Question: which of 12 crystals of space group Cm that contain nitrogen has a band gap of 1.7 eV, within 0.1 eV? The band gap is calculated for one candidate at a time with r2SCAN in VASP. The structures used here were first relaxed with PBE. The table gives the known mean atomic mass of each candidate.

```
candidate    mean atomic mass (u)
NaLi2C3N3O3                    14
AlGa4N5                        38
ZrHf6TiN8                      83
YScGa2N4                       41
Sb4As2PNF2                     72
Al7InP4N4                      30
Y3Sc2InN6                      46
B2PN                           17
Al6AsPN4                       27
ZrTi5N4O6                      30
ScGaIn2N4                      50
Y3Al3In2N8                     43
```

Earlier results for crystals of space group Cm that contain nitrogen show that a higher mean atomic mass mostly goes with a smaller band gap. This guides the choice of the next candidate.

First run on ScGaIn2N4: 1.2 eV.

A lower mean atomic mass should raise the result. Candidate Y3Al3In2N8 (43 u) gives 1.8 eV.

The target was 1.7 eV, and this crystal meets it. Search stopped after two runs.